**Search over strain along a shortest lattice vector under uniaxial stress for a wanted band gap in GeBi2Te4 (single layer)**

Search over strain along a shortest lattice vector under uniaxial stress for GeBi2Te4 (single layer), target band gap 0.303 eV within 0.007 eV, using WC in GPAW 26.7.0. The input structures are r2SCAN relaxed structures. The settings are limited to -1, 0, +1 and +2 %.

The first setting, 0 %, gives 0.277 eV. Too low, and the direction is not yet known, so a second run at +1 %: 0.225 eV.

Wrong way. Going to the other side, at -1 %: 0.301 eV. This is within tolerance, and the search ends after three runs.